The task is to find, among 8 crystals that contain arsenic, a crystal with a heat capacity at 300 K of 24.55 J/(K·mol of atoms), to within 0.10 J/(K·mol of atoms). Each candidate is calculated separately with PBEsol in VASP. We start from values found in earlier calculations. The following table gives the mean nearest-neighbour distance for each candidate.

| candidate | structure | mean nearest-neighbour distance (Å) |
|---|---|---|
| Al3AsP2 | Imm2 | 2.3818 |
| HgAs2O6 | P-31m | 1.9106 |
| Ga4AsP3 | P-43m | 2.3715 |
| YCuAs2 | P4/nmm | 2.6498 |
| Cu2As | P4/nmm | 2.4501 |
| Li2CuAs | P6_3/mmc | 2.4931 |
| GaAl3As4 | I-42m | 2.4581 |
| Ca6As2PI3 | C2/m | 2.9660 |

A trend from earlier results guides the choice. Among crystals that contain arsenic, those whose mean nearest-neighbour distance is larger mostly have a heat capacity at 300 K that is higher. Our first calculation is for Al3AsP2. The heat capacity at 300 K is 21.16 J/(K·mol of atoms). The value is below the target. We therefore choose Ca6As2PI3, which has a larger mean nearest-neighbour distance of 2.9660 Å, and obtain 24.46 J/(K·mol of atoms). We are now within the tolerance, so this is the crystal the search was meant to find.